The exercise asked which of 9 crystals of four elements had an effective electron mass of 0.06 mₑ, within 0.01 mₑ. The effective electron mass was calculated with PBEsol in VASP, one candidate at a time. Earlier calculations had given the minimum direct gap for every candidate. These values are collected in the following table.

| candidate | structure | minimum direct gap (eV) |
|---|---|---|
| AlCuTeS | I2_12_12_1 | 0.71 |
| Y6ScInN8 | P2/m | 0.40 |
| LuInSi2O7 | C2 | 3.48 |
| RbKCd2F6 | Fm-3m | 2.98 |
| ZnCd2Te2Se | I-4m2 | 0.57 |
| SrLaInO4 | I4mm | 3.65 |
| ZnAlPS | R3m | 1.97 |
| K2Hg3Ge2S8 | C2 | 1.99 |
| LiHf2InO6 | R3 | 4.13 |

For crystals of four elements, earlier results indicated that a larger minimum direct gap mostly went with a larger effective electron mass. We used this to choose among the candidates.

The first candidate was K2Hg3Ge2S8, whose effective electron mass came out as 0.38 mₑ. The last value exceeded the target, so ZnCd2Te2Se, with its smaller minimum direct gap of 0.57 eV, was calculated next, giving 0.06 mₑ. The result was within the tolerance of the target, which identified this crystal as the one sought.